Finding the biaxial strain in the (001) plane that gives Sn (I4_1/amd) a chosen volume per atom

For Sn (I4_1/amd), the biaxial strain in the (001) plane is varied until the volume per atom reaches 27.38 Å³ within 0.04 Å³, with each run calculated by PBE+D3(BJ) in VASP. At settings other than 0, +0.8, +1.6 and +2.4 %, no runs could be done.

A first run at +2.4 % results in 27.88 Å³.

Up to this point the value was too high. It is known that stretching a crystal usually gives it more volume, so the search moved to +0.8 % and obtained 27.38 Å³.

This is within the tolerance, so the search ended after two runs.